**Selecting from crystals that contain indium by formation energy**

Among 11 crystals that contain indium, one with a formation energy of −0.394 eV/atom, within 0.050 eV/atom, is sought. Candidates are calculated one at a time with MACE-MPA-0 in MACE.

Earlier calculations give the mean nearest-neighbour distance of each candidate, as listed below.

| candidate | structure | mean nearest-neighbour distance (Å) |
|---|---|---|
| Al2In2AsP3 | Pm | 2.451 |
| In3Ag3SnSb | Pmm2 | 2.978 |
| AlGa6InAs8 | Pm | 2.490 |
| In4Ni3Sn | P4mm | 2.792 |
| Sc4GaInN6 | Pm | 2.199 |
| KInSe2 | I-42d | 2.790 |
| Cr4InAuSe8 | F-43m | 2.557 |
| In3AgSb2Se2 | P-4m2 | 2.750 |
| InAg5PO6 | P312 | 2.019 |
| Ba2TaInO6 | Fm-3m | 2.218 |
| LaGaInCo | Cmmm | 2.673 |

Within crystals that contain indium, mean nearest-neighbour distance and formation energy mostly rise together in earlier results, with a larger mean nearest-neighbour distance giving a higher formation energy. This guides which candidate comes next. The first candidate is In4Ni3Sn, and its formation energy comes out as −0.062 eV/atom. That lies above the target. Choosing a smaller mean nearest-neighbour distance leads to In3AgSb2Se2, at 2.750 Å, which gives −0.267 eV/atom. Too high, so the search moves to a smaller mean nearest-neighbour distance. Cr4InAuSe8, at 2.557 Å, gives −0.489 eV/atom. By a straight line through the last two results, the target lies at a mean nearest-neighbour distance of roughly 2.640 Å. Next is LaGaInCo (2.673 Å), with a result of −0.395 eV/atom. It is therefore the crystal that was sought, and no further candidates need checking.